## Screening crystals that contain arsenic for a target effective electron mass

Among 11 crystals that contain arsenic, one is wanted with an effective electron mass of 0.34 mₑ, give or take 0.01 mₑ. The effective electron mass comes from WC calculations in GPAW, run for one candidate at a time. Each crystal structure had first been relaxed with r2SCAN, and these calculations build on that. Here are the candidates together with their minimum direct gap, as found in earlier calculations.

| candidate | minimum direct gap (eV) |
|---|---|
| MgSnAsP (I2_12_12_1) | 0.820 |
| Al2SbAs (Pmn2_1) | 0.840 |
| Ga2InAsP2 (I-4m2) | 0.663 |
| MgSiAsP (I2_12_12_1) | 1.149 |
| Al4As3P (Pmm2) | 1.297 |
| Ga3As2P (Imm2) | 0.829 |
| Al3AsPN (Imm2) | 0.420 |
| Sr2ZnAs2 (I4/mmm) | 0.624 |
| Al3GaSb2As2 (Pm) | 0.304 |
| GaB2Sb2As (Imm2) | 1.234 |
| IrAs2 (P2_1/c) | 0.980 |

As a guide, earlier results show that crystals that contain arsenic with a larger minimum direct gap mostly have a larger effective electron mass. The first candidate is Al3AsPN, and its effective electron mass comes out as 0.16 mₑ. Too low. Moving to a larger minimum direct gap, the next choice is Sr2ZnAs2 (0.624 eV), which yields 0.17 mₑ. That is too low, so the next candidate has a larger minimum direct gap: MgSnAsP, with 0.820 eV. It gives 0.08 mₑ. With MgSnAsP, the result went the wrong way. The minimum direct gap alone does not decide the outcome, and the search carries on. To bring the value up, a crystal with a larger minimum direct gap is needed. IrAs2, with a minimum direct gap of 0.980 eV, gives 1.29 mₑ. A linear estimate based on the last two results gives a minimum direct gap of about 0.854 eV. Since Al2SbAs is nearest among those left, at 0.840 eV, it is calculated next and gives 0.34 mₑ. This crystal is within the tolerance, and the search is complete.